Which of the 14 crystals of space group Pmn2_1 that contain silicon has a Young's modulus of 108 GPa, give or take 5 GPa? I checked one candidate at a time with SevenNet-l3i5 calculations in SevenNet. For each candidate, the formation energy is known from previous calculations:

| candidate | formation energy (eV/atom) |
|---|---|
| CoPtSi2 | -0.5951 |
| Ti2Ni2SiGe | -0.7925 |
| ZrNiSi2 | -0.6515 |
| TiMoSi2 | -0.5825 |
| ZnAg2SiS4 | -0.4932 |
| Si2Ge3Sn | 0.0457 |
| Ni2SiGe | -0.4135 |
| NiPdSi2 | -0.4929 |
| PdPtSiGe | -0.5745 |
| HfNiSi2 | -0.5801 |
| TiSiO4 | -2.7769 |
| Ir2SiGe | -0.5094 |
| ZrTiSi2 | -0.8398 |
| NiPtSiGe | -0.5161 |

To choose, I relied on what earlier results show for crystals of space group Pmn2_1 that contain silicon: where the formation energy is higher, the Young's modulus is mostly lower.

ZnAg2SiS4 came first and gave 47 GPa.

Too low, so I picked ZrTiSi2, whose formation energy of -0.8398 eV/atom is lower. Its result was 195 GPa.

Drawing a straight line through the last two points suggests a formation energy of roughly -0.6361 eV/atom. The closest remaining candidate is ZrNiSi2, at -0.6515 eV/atom, which gave 106 GPa.

So the answer is ZrNiSi2, at 106 GPa. It took three runs.